### Target change in volume per atom in point defects in crystals that contain carbon

Which of 11 point defects in crystals that contain carbon has a change in volume per atom of 0.578 % within 0.100 %? Candidates calculated in turn with PBEsol using GPAW. Distance to the site's neighbours for each candidate, from earlier calculations:

\begin{tabular}{lrrr}
\hline
candidate & crystal structure & defect & mean distance to neighbours (Å) \\
\hline
Re2C & P6\_3/mmc & Ag-doped, cell of 24 atoms & 2.30 \\
Ge7SnC4 & P3m1 & 8.33\% P & 2.48 \\
Si3GeC2 & P3m1 & Bi-doped, cell of 24 atoms & 2.32 \\
SiC & P6\_3mc & Al-doped, +1\% biaxial strain in the (0001) plane, cell of 32 atoms & 1.99 \\
CdCO3 & R-3c & 25\% B & 1.37 \\
CuSeCN & R3m & As-doped, cell of 32 atoms & 1.88 \\
Si3SnC4 & P3m1 & 25\% N & 1.90 \\
Si4SnC5 & P3m1 & Sb-doped, cell of 40 atoms & 2.09 \\
Si7Ge6C & R3 & Al-doped, cell of 28 atoms & 2.44 \\
SiGe3C & R3m & Al-doped, cell of 40 atoms & 2.40 \\
Si4Ge3C & Amm2 & As-doped, cell of 32 atoms & 2.37 \\
\hline
\end{tabular}

Guide for the search: in earlier results for point defects in crystals that contain carbon, change in volume per atom mostly rises with distance to the site's neighbours, a larger distance to the site's neighbours going with a larger change in volume per atom.

Run 1, Ge7SnC4 with 8.33% P: change in volume per atom 3.584 %.

Above target, so smaller distance to the site's neighbours next: As-doped CuSeCN, distance to the site's neighbours 1.88 Å, gives −0.646 %.

A line through the last two points gives distance to the site's neighbours near 2.05 Å. Sb-doped Si4SnC5, at 2.09 Å, is nearest. Result 1.980 %.

Linear estimate puts the distance to the site's neighbours at about 1.98 Å, so Al-doped SiC (1.99 Å) is next. It gives 0.597 %.

This crystal fits. No further candidates checked.